Among 11 crystals that contain thulium, a crystal with a volume per atom of 19.10 Å³, within 0.40 Å³, is sought. Candidates are calculated one after the other with PBE in VASP 6.6.1. For all candidates, the mean atomic mass is known in advance. The values are given in the following table.

| candidate | mean atomic mass (u) |
|---|---|
| Tm5NiPb3 (P6_3/mcm) | 169.4 |
| TmCrC2 (Pnma) | 61.2 |
| TmCo2Ge3 (Pbcm) | 84.1 |
| TmGa3Co (Cmcm) | 87.4 |
| Nd2Tm3In4Co2 (Pbam) | 124.8 |
| Tm2Mn12GaGe11 (P6mm) | 71.8 |
| Tm2Ga3Co6 (R-3c) | 81.9 |
| TmFe6Si2Ge4 (Cmcm) | 65.4 |
| Tm4Mn3Al16 (P4/mmm) | 55.3 |
| NdTmV4Fe13 (R3m) | 65.4 |
| Tm3FeSi3 (C2/m) | 92.4 |

Among crystals that contain thulium, a higher mean atomic mass has mostly been found together with a larger volume per atom in earlier results. The choice of the next candidate is guided by this.

A first calculation was made for Tm2Ga3Co6, giving 14.97 Å³.

Since the result was too low, Nd2Tm3In4Co2 was chosen next for its higher mean atomic mass of 124.8 u. A value of 23.71 Å³ was obtained.

A linear estimate from the last two results places the target near a mean atomic mass of 102.2 u. The closest remaining candidate is Tm3FeSi3, at 92.4 u, for which 18.91 Å³ was obtained.

This is the crystal that was looked for, and no further candidates are examined. In total, three runs were required.